Here the target is a volume per atom of 21.53 Å³ for Zn6Cd2SeS7 (Cm), within 0.03 Å³, and the quantity we vary is the biaxial strain in the (010) plane. Calculations are done with PET-MAD-S 1.6 in UPET 0.3.1. Keep in mind that calculations are available only at -0.75, 0, +0.75 and +1.5 %, so the answer has to be one of these settings.

A first run at -0.75 % gives 21.20 Å³. So far the result is too low. Recall that stretching a crystal usually gives it more volume. Following that, we try 0 % next and obtain 21.36 Å³.

The linear estimate through the last two runs is about +0.80 %. At +0.75 %, the nearest setting available, the result is 21.54 Å³. With 21.54 Å³ at +0.75 %, we are within the tolerance, so the search ends here.